For Cd4Te3Se (R3m), the task is to find the pressure at which the volume per atom comes to 30.47 Å³, give or take 0.20 Å³. The runs were done with PET-OMat-S+D3(BJ) in UPET 0.3.1. Keep in mind that we can only run the calculations at 0, 2, 4 and 6 GPa, so the answer has to be one of those settings.

I started at 0 GPa, which gives 33.14 Å³. The current result is too high, and pressure lowers the volume per atom. Putting those two together, the next setting to try was 2 GPa. It gave 31.73 Å³. Drawing a straight line through the last two results puts the target at roughly 3.8 GPa. The closest setting I could use is 4 GPa, and it gives 30.60 Å³. This result is within the tolerance, which ends the search.